## Finding the right elastic constant C11 among crystals of space group I-4m2

We have 10 crystals of space group I-4m2 to choose from. We want one with an elastic constant C11 of 86 GPa, give or take 10 GPa. Each candidate is calculated in turn with SevenNet-l3i5 in SevenNet. First, the volume per atom of every candidate. Earlier calculations give these values:

```
candidate  volume per atom (Å³)
Cd2HgSe2S                  29.0
Si2Sn3C                    23.4
Al3P2N                     16.3
TiSi2SnO8                  10.5
AlCoCuIr                   12.7
AlCuRu2                    13.6
AlCuAu2                    15.8
Zr2HfTiN4                  11.5
ZrSi2SnO8                  11.2
ErTaO4                     14.8
```

Earlier results for crystals of space group I-4m2 show that those with a larger volume per atom mostly have a lower elastic constant C11. We use this to guide the choice.

First candidate: Cd2HgSe2S. Its elastic constant C11 is 70 GPa.

We are below the target. So we look for a smaller volume per atom. Si2Sn3C, at 23.4 Å³, gives 85 GPa.

That is close enough to 86 GPa. This crystal is the one we wanted.